### Finding the biaxial strain in the (11-20) plane that gives ScInCu2O4 (P-3m1) a set minimum direct gap

At which biaxial strain in the (11-20) plane does the minimum direct gap of ScInCu2O4 (P-3m1) come to 1.029 eV, within 0.008 eV? We find out with PBE in GPAW. Only a fixed set of settings is available: -0.75, 0, +0.75 and +1.5 %.

Run one uses 0 % and yields 0.985 eV. We fall short of the target. A second run at +0.75 % shows the direction. It gives 0.928 eV.

A straight line through the last two runs reaches the target at about -0.58 %. The nearest available setting is -0.75 %. It gives 1.026 eV. We are within the tolerance now, and the search stops after three runs.